### Selecting one of the crystals of space group P-6 that contain arsenic by its lattice parameter c

Which of 15 crystals of space group P-6 that contain arsenic has a lattice parameter c of 3.718 Å, within 0.030 Å? The lattice parameter c is calculated for one candidate at a time with PBE in VASP 6.6.1. The candidates and their known mean atomic masses:

```
candidate     mean atomic mass (u)
PrNdNi12As7                  72.09
Ca2Ni12As4P3                 56.05
Fe12As3P4                    53.62
Ca3Hg3As2P                  100.31
Zr2Mn3Fe9As7                 65.44
Tb2Fe9Ni3As7                 72.43
Cr12AsP6                     46.56
K2Ni12As7                    62.24
Zr2Mn12As7                   65.06
Li5Ni9As7                    51.78
Mn3Ni6Pd5As7                 74.93
Dy2Ti3Ni9As7                 72.44
SmErMn12As7                  71.49
Mg3Hg3As2P                   95.06
ScRh6AsP3                    75.48
```

Earlier calculations on crystals of space group P-6 that contain arsenic show mean atomic masses and lattice parameters c rising mostly together: a higher mean atomic mass tends to come with a larger lattice parameter c. The search relies on this. Fe12As3P4 is calculated first and gives 3.514 Å. To raise the value, the next choice has a higher mean atomic mass: Zr2Mn3Fe9As7, with 65.44 u, giving 3.716 Å. The result meets the target, so this crystal ends the search.